### Finding a crystal with a target band gap among crystals that contain nitrogen

The question here is which of 11 crystals that contain nitrogen has a band gap of 1.061 eV, within 0.100 eV. The band gap was calculated with revPBE+D3(BJ) in SIESTA, for one candidate at a time. From earlier calculations, the mean nearest-neighbour distance of each candidate is known. We list these values here.

```json
[
  {"candidate": "GaInN2", "structure": "R3m", "mean nearest-neighbour distance (Å)": 2.0125},
  {"candidate": "AlIn2N3", "structure": "Cmc2_1", "mean nearest-neighbour distance (Å)": 1.9858},
  {"candidate": "AlN", "structure": "wurtzite", "mean nearest-neighbour distance (Å)": 1.8803},
  {"candidate": "ZnGeN2", "structure": "Pna2_1", "mean nearest-neighbour distance (Å)": 1.9141},
  {"candidate": "MgSnN2", "structure": "R3m", "mean nearest-neighbour distance (Å)": 2.0595},
  {"candidate": "Ge3N4", "structure": "I-43d", "mean nearest-neighbour distance (Å)": 1.8721},
  {"candidate": "ZnSiN2", "structure": "R3m", "mean nearest-neighbour distance (Å)": 1.7783},
  {"candidate": "La2SnS2N2", "structure": "P-6m2", "mean nearest-neighbour distance (Å)": 2.5090},
  {"candidate": "ZnGeN2", "structure": "P3m1", "mean nearest-neighbour distance (Å)": 1.8909},
  {"candidate": "ZnSiN2", "structure": "Pna2_1", "mean nearest-neighbour distance (Å)": 1.8125},
  {"candidate": "ZnSnN2", "structure": "P3m1", "mean nearest-neighbour distance (Å)": 2.0524}
]
```

For crystals that contain nitrogen, earlier results indicate that the band gap is mostly smaller where the mean nearest-neighbour distance is larger. The choice of candidates follows this trend.

For the first candidate, ZnSiN2 (Pna2_1), the calculation yields a band gap of 3.719 eV. Too high a value calls for a larger mean nearest-neighbour distance. The next candidate is MgSnN2, at 2.0595 Å, and it gives 0.000 eV. The linear estimate based on the last two results is a mean nearest-neighbour distance of about 1.9890 Å. We therefore calculated AlIn2N3, whose mean nearest-neighbour distance of 1.9858 Å is the closest among those left, and obtained 1.098 eV. The search is complete: this is the crystal being looked for.